Tuning the mean nearest-neighbour distance of Ti2AlN (P6_3/mmc) by biaxial strain in the (0001) plane

The aim was to find the biaxial strain in the (0001) plane at which Ti2AlN (P6_3/mmc) attained a mean nearest-neighbour distance of 2.2593 Å within 0.0020 Å. Calculations were performed with WC in Quantum ESPRESSO. Only the settings -2.4, -1.2, 0, +1.2 and +2.4 % were available for the calculations.

The starting point was −1.2 %, with a result of 2.2448 Å. It is known that stretching a crystal usually moves its atoms apart. As the current value was too low, 0 % was tried next and yielded 2.2525 Å. A linear estimate from the last two runs placed the target near +1.1 %. The run at +1.2 %, the closest available setting, yielded 2.2606 Å. This value fell within the tolerance, so the search was concluded after three runs.